The aim is to find the biaxial strain in the (0001) plane at which MgZn4S5 (R3m) has a maximum zone-centre phonon frequency without LO shift of 391 cm⁻¹, to within 1 cm⁻¹. Runs are made with PBE in the unnamed code. The available settings are -1.5, 0, +1.5 and +3 %. Runs at other values are not possible.

A first calculation at 0 % gives 381 cm⁻¹.

This is too low, and one run does not show which way to go, so a second run is made at +1.5 %. It gives 373 cm⁻¹.

Drawing a straight line through the last two points puts the target near -1.9 %. We run at -1.5 %, the closest setting, and get 391 cm⁻¹.

The result falls within the tolerance. No further runs are needed.